For AlHgO2 (R-3m), the question is what pressure gives a Fermi velocity of 3.784 ×10⁵ m/s, within 0.020 ×10⁵ m/s. Runs at different settings were calculated in VASP 6.6.1 with PBEsol. Only a fixed set of settings is available for the runs, namely 0, 2, 4 and 8 GPa.

A first run is made at 8 GPa, and it gives 3.940 ×10⁵ m/s. Since the first result was too high and it came from the setting at the very end of the range, the search had to move in the only direction left. This led to 2 GPa, which gave 3.708 ×10⁵ m/s. A straight line through the last two runs reaches the target at about 4.0 GPa. The nearest setting available is 4 GPa, which gives 3.789 ×10⁵ m/s. With this value inside the tolerance, the search is finished.